The question here is which biaxial strain in its plane gives ZrTiTe4 (single layer) a work function of 4.833 eV, within 0.005 eV. It is answered by a series of PBEsol calculations in VASP. Calculations are available only at the settings -0.75, 0, +0.75 and +1.5 %.

The search begins at 0 %, where the result is 4.863 eV. A second point is needed, as the value is too high but one run cannot show which way to go. At +0.75 %, the result is 4.894 eV.

A straight line through the last two runs reaches the target at about -0.73 %. The nearest available setting is -0.75 %, which gives 4.830 eV. The result at -0.75 %, 4.830 eV, agrees with 4.833 eV within the tolerance, and the search stops after three runs.

Each run mentioned above appears in the table below, listed in the order of its calculation.

```
strain (%)  work function (eV)
0                        4.863
0.75                     4.894
-0.75                    4.830
```